The pressure is varied until the lattice parameter a of GaBSbAs (R3m) comes to 3.250 Å, within 0.004 Å. The runs use PET-OMAD-S in UPET. Only 0, 2.5, 5 and 7.5 GPa are possible as settings for the runs.

A first run at 5 GPa gives 3.223 Å. The current result is too low, and pressure usually shortens the lattice parameters. The search therefore continues with 2.5 GPa, which gives 3.251 Å. This is within the tolerance, and the search ends after two runs. If one interpolates between the runs, exactly 3.250 Å falls at about 2.59 GPa.